## A survey of crystals of space group R3m in search of a wanted minimum direct gap

Which of 14 crystals of space group R3m has a minimum direct gap of 3.05 eV, within 0.20 eV? We answer this by calculating candidates one by one with G0W0@PBE in VASP 6.6.1. The crystal structures had been relaxed beforehand with PBEsol. For each candidate, the mean atomic mass is known in advance, as listed here.

| candidate | mean atomic mass (u) |
|---|---|
| LiHO | 7.98 |
| BeHgS2 | 68.43 |
| ScBN2 | 20.95 |
| TaCu3Se3S | 80.07 |
| KNO3 | 20.22 |
| Al2AsP | 39.96 |
| AlInAs2 | 72.91 |
| BaSrTi2O6 | 41.67 |
| PbTiO3 | 60.61 |
| Al5As4P | 46.56 |
| ZrHfGe2O6 | 51.10 |
| Tl3SbTe3 | 159.67 |
| Ga2CS | 45.88 |
| AlGaSbAs | 73.35 |

In earlier results for crystals of space group R3m, the mean atomic mass and the minimum direct gap mostly move in opposite directions, those with a higher mean atomic mass having a smaller minimum direct gap. We follow this trend in choosing. For Ga2CS, the first candidate, the result is 1.93 eV. Since the result is too low, we move to KNO3, whose mean atomic mass of 20.22 u is lower. Its result is 7.16 eV. A linear estimate from the last two results suggests a mean atomic mass near 40.38 u. The closest remaining candidate is Al2AsP, at 39.96 u, which yields 2.99 eV. That settles the search: this crystal is the one that was looked for.